The question here is which of 9 crystals that contain zirconium has a formation energy of -2.012 eV/atom, within 0.100 eV/atom. We calculate the formation energy for one candidate at a time with r2SCAN in VASP.

From previous calculations, we already know the mean nearest-neighbour distance of every candidate. They are listed below.

| candidate | structure | mean nearest-neighbour distance (Å) |
|---|---|---|
| Zr3HfS8 | P1 | 2.5430 |
| ZrTi2Nb2N5 | R3m | 2.1745 |
| BaCaZrTiO6 | P4mm | 2.0934 |
| ZrHfTi2N4 | I-4m2 | 2.1831 |
| Zr2HfTiS6O2 | C2 | 2.2077 |
| Zr3HfC4 | Cmmm | 2.3399 |
| Sr2ZrSnO6 | I4/m | 2.1740 |
| ZrHfO4 | I4_1/a | 2.0518 |
| Zr4Ir7Ge6 | Im-3m | 2.6325 |

In earlier results for crystals that contain zirconium, the crystals with a higher formation energy were mostly the ones with a larger mean nearest-neighbour distance, so we use the mean nearest-neighbour distance to guide the search.

Our first calculation is for Zr4Ir7Ge6. The result is -0.859 eV/atom.

To bring the value down, we choose a crystal with a smaller mean nearest-neighbour distance, namely Zr3HfC4 (2.3399 Å). The result is -1.097 eV/atom.

The result is above the target, so we move to a smaller mean nearest-neighbour distance and try Sr2ZrSnO6, at 2.1740 Å. It gives -3.090 eV/atom.

A straight line through the last two results puts the target at a mean nearest-neighbour distance of about 2.2637 Å. Of the candidates left, Zr2HfTiS6O2 comes nearest (2.2077 Å), and it gives -1.912 eV/atom.

So this crystal matches within the tolerance, and the search stops here.